The objective is to find, among 10 single layers, a crystal whose effective hole mass is 1.899 mₑ within 0.070 mₑ. Each candidate is calculated separately with r2SCAN in VASP. The calculations were performed on structures that had been relaxed beforehand with PBE.

Earlier calculations provide the minimum direct gap for each candidate. These values are given in the following table.

| candidate | minimum direct gap (eV) |
|---|---|
| GePbO2 | 3.22 |
| ZrTiPtS6 | 1.43 |
| GeTe | 0.98 |
| BaGeO2 | 2.67 |
| CrCl3 | 2.65 |
| Sn2BrN | 0.94 |
| ZrTiSnS6 | 1.25 |
| BiSbSe3 | 1.27 |
| GePb3Se4 | 1.19 |
| SrGeO2 | 3.00 |

The selection relies on a trend seen in earlier results for single layers: those with a larger minimum direct gap mostly have a larger effective hole mass.

The first candidate is GePb3Se4, whose effective hole mass comes out as 0.262 mₑ.

Since the result falls short of the target, the next candidate should have a larger minimum direct gap. This is BaGeO2 (2.67 eV), which gives 1.929 mₑ.

The crystal sought has thus been found after two runs.